**Finding a target ionisation energy among films with (110) faces**

Question for this entry: which of the 10 films with (110) faces reaches an ionisation energy of 5.84 eV (within 0.10 eV)? Each candidate gets its own HSE06 calculation in the unnamed code. The structures are not relaxed at this level. I took them from a PBEsol relaxation done beforehand.

From earlier calculations I already have the band gap of each candidate:

```
candidate        crystal structure                    film  band gap (eV)
HfO2(110)                        –  11 Å, O at the surface          5.204
AlP(110)               zinc blende                  11.6 Å          1.937
YSc2N3(110)                 I4/mmm                   9.3 Å          0.999
In2PN(110)                  Pmc2_1                  16.6 Å          1.035
CuCl(110)              zinc blende                   5.6 Å          2.998
TiO2(110)                 I4_1/amd                   4.0 Å          3.490
In5As3P2(110)                    –  11 Å, P at the surface          1.312
Ti2Ni2SiGe(110)                  –  8 Å, Si at the surface          0.431
TiNiGe(110)                      –  8 Å, Ge at the surface          0.432
PbS(110)                 rock salt                  18.8 Å          0.561
```

Among films with (110) faces, a larger band gap has mostly gone with a higher ionisation energy in earlier results, so I let that guide the choice. The first candidate is HfO2(110), and its ionisation energy comes out as 6.61 eV. That is too high, so next is a crystal with a smaller band gap: CuCl(110), at 2.998 eV. It gives 6.48 eV. Above target. Next candidate: AlP(110), band gap 1.937 eV, which is smaller. It gives 6.27 eV. To bring the value down I chose In5As3P2(110), whose band gap of 1.312 eV is smaller. Its result is 5.39 eV. Stopping the search. By the guiding rule and what I have computed, the band gap of the crystal I am after should sit between 1.312 eV and 1.937 eV. None of the remaining candidates lies there. Closest so far: AlP(110), at 6.27 eV.